The question addressed here is what strain along [100] under uniaxial stress gives Ta3WC4 (C2/c) a density of 15.16 g/cm³, within 0.01 g/cm³. It is answered by a sequence of LDA calculations in VASP. Calculations are available only at the following settings: -0.8, 0, +0.8 and +1.6 %.

At 0 %, the initial calculation yields 15.09 g/cm³. So far the result is too low. It is known that stretching a crystal usually lowers its density. The search therefore moves to −0.8 %, which yields 15.15 g/cm³. This is close enough to the target of 15.16 g/cm³ to satisfy the tolerance. The search therefore ends, having required two runs.